The task was to find a crystal with a transverse speed of sound of 3.223 km/s, within 0.070 km/s, among 12 crystals of four elements. Calculations used PET-OMat-S in UPET 0.3.1, one crystal after another.

The mean atomic mass was already known for every candidate. It is listed below.

| candidate | mean atomic mass (u) |
|---|---|
| Li3PdRu3O8 (R-3m) | 37.23 |
| Y2TiMnO6 (P2_1/m) | 37.66 |
| In4Sb2PN (Pmm2) | 93.47 |
| AlCoNiPt (Pmm2) | 84.92 |
| LuFe2B2C (I4/mmm) | 53.38 |
| TaNb2WMo (Amm2) | 129.31 |
| TiAl4CoNi2 (Pm) | 41.51 |
| Al2NiCu2Ag3 (Amm2) | 70.42 |
| TiNbCo8W2 (P3m1) | 81.66 |
| GaIn2AuSb4 (R3m) | 122.92 |
| Ni2CuAu3Sn2 (Amm2) | 126.16 |
| GaTlSeS (P4/mmm) | 96.28 |

For crystals of four elements, earlier data linked mean atomic mass and transverse speed of sound. A higher mean atomic mass mostly came with a lower transverse speed of sound. That guided which candidate we tried.

A first calculation on Y2TiMnO6 gave a transverse speed of sound of 3.658 km/s. Too high. The next candidate needed a higher mean atomic mass. LuFe2B2C had 53.38 u and gave 3.178 km/s. That was within the tolerance, so this crystal was the one sought. No more crystals were tried.